To identify the share of Al replaced by Ga giving a mean nearest-neighbour distance of 1.9486 Å (tolerance 0.0040 Å) for Al2O3 (R-3c), we performed SevenNet-0 calculations in SevenNet 0.13.0 at several settings. Runs are available at 0, 25, 50, 75 and 100 % and at no other settings.

The first run, at 0 %, gives 1.8740 Å.

Since the first run was made at an extreme setting and the value obtained was too low, the remaining settings all lie on one side. Of these, 50 % is the next, and it gives 1.9007 Å.

The previous step fell short of the target while moving the right way. The next setting, 100 %, gives 1.9510 Å.

This meets the target within the tolerance, and the search is therefore complete.

An interpolation of the results places the exact target of 1.9486 Å at about 97.6 %.